# Locating the share of Be replaced by Cd at which BeSe (zinc blende) attains a given mean nearest-neighbour distance

Using VASP with LAK, we determine the share of Be replaced by Cd at which the mean nearest-neighbour distance of BeSe (zinc blende) comes to 2.2389 Å, allowing a tolerance of 0.0200 Å. Runs are limited to 0, 25, 50, 75 and 100 %, and no intermediate settings are available.

The first run, at 50 %, gives 2.4041 Å. This is too high, and a single run does not show which way to go, so a second run is made at 0 %. It gives 2.2521 Å. The target value is thus reached within the tolerance, and the search ends at this point.